## Finding the strain along [010] under uniaxial stress that gives CaCl2 (Pnnm) a chosen minimum direct gap

At what strain along [010] under uniaxial stress does the minimum direct gap of CaCl2 (Pnnm) come to 5.491 eV, within 0.008 eV? I answered this with PBE calculations in SIESTA. The calculations were limited to the settings -1.5, 0, +1.5 and +3 %. Any answer therefore refers to one of these values rather than to a point in between.

The first run, at 0 %, gives 5.447 eV.

This is too low. One result is not enough to tell which way to move, so a second run was done at +3 %, and it gives 5.334 eV.

A straight line through the last two runs reaches the target at about −1.2 %. The nearest available setting is −1.5 %, which gives 5.492 eV.

This is within the tolerance, so the search ended here.